### Determination of the biaxial strain in the (0001) plane that yields a target band gap in K2BaMgP2O8 (P-3m1)

For K2BaMgP2O8 (P-3m1), the biaxial strain in the (0001) plane is sought at which the band gap comes to 5.526 eV, with a tolerance of 0.007 eV. The runs are PBEsol calculations performed in Quantum ESPRESSO 7.5. The available runs are restricted to -1.5, -1, -0.5 and 0 %, and no intermediate settings can be computed.

A first calculation at 0 % gives 5.427 eV.

The search began at an extreme of the available settings. The value obtained there was too low, which leaves only settings on one side. Of these, −0.5 % is taken next and gives 5.478 eV.

The straight line through the two most recent results meets the target at roughly −0.97 %. At −1 %, the nearest setting that can be used, the calculation gives 5.526 eV.

With this result inside the tolerance, the search ends.